# Searching crystals that contain phosphorus for a wanted Debye temperature

The goal is to find, among 11 crystals that contain phosphorus, one with a Debye temperature of 660 K to within 10 K. We compute the Debye temperature candidate by candidate, using HSE06 in the unnamed plane-wave code.

So we start from what earlier calculations give for the mean nearest-neighbour distance of each candidate:

\begin{tabular}{lr}
\hline
candidate & mean nearest-neighbour distance (Å) \\
\hline
Ga2CuPS2 (I-4m2) & 2.3264 \\
GaRh5P (P4/mmm) & 2.4519 \\
ZnSiP2 (P-4m2) & 2.2967 \\
GaPd5P (P4/mmm) & 2.5006 \\
PNO (I2\_12\_12\_1) & 1.5702 \\
Ta6As5P (P-62m) & 2.5750 \\
Al2B4Sb2AsP3 (Cm) & 2.1218 \\
AlB2SbP2 (P3m1) & 2.1230 \\
Al3CuP2Te2 (P-4m2) & 2.4645 \\
AlB2SbAsP (Cm) & 2.1438 \\
ZnGeP2 (P-4m2) & 2.3535 \\
\hline
\end{tabular}

Earlier results for crystals that contain phosphorus show that those with a larger mean nearest-neighbour distance mostly have a lower Debye temperature, so we use that to choose.

The search opens with Al2B4Sb2AsP3, with a Debye temperature of 565 K. The result lies below the target. The next candidate therefore has a smaller mean nearest-neighbour distance, namely PNO at 1.5702 Å, and gives 657 K. This is the crystal that meets 660 K, and we stop.